This report covers a search among 11 crystals that contain tantalum for an elastic constant C11 of 489.88 GPa within 10.00 GPa. Each candidate is calculated separately with PET-OMat-S in UPET.

The candidates and their formation energies, as obtained in earlier calculations, are listed here.

| candidate | formation energy (eV/atom) |
|---|---|
| TaCo4Mo (F-43m) | -0.09 |
| TiTaNb2C2 (P3m1) | -0.57 |
| Ta3VWC5 (R3m) | -0.42 |
| Hf3TaC4 (R-3m) | -0.95 |
| Ti2TaRu4Mo (P4/mmm) | -0.35 |
| TiTaAlRu (P4mm) | -0.33 |
| TaAl2Cu (I4/mmm) | -0.03 |
| TaW2Si3Ge3 (I4mm) | -0.16 |
| Ta2Nb3WC3N3 (P31m) | -0.70 |
| TaNbMo2 (Heusler) | -0.14 |
| Ta3Nb4Ru7 (P4mm) | -0.24 |

Among crystals that contain tantalum, a higher formation energy has mostly gone with a lower elastic constant C11 in earlier results, and the search uses this to choose the next candidate. First candidate: Ta3Nb4Ru7. Calculated elastic constant C11: 326.75 GPa. Too low. Moving to a lower formation energy, TiTaNb2C2 (-0.57 eV/atom) is calculated and yields 374.09 GPa. Below target. The next candidate, Hf3TaC4, has a lower formation energy of -0.95 eV/atom and returns 486.72 GPa. This crystal meets the target, and no further candidates need to be checked.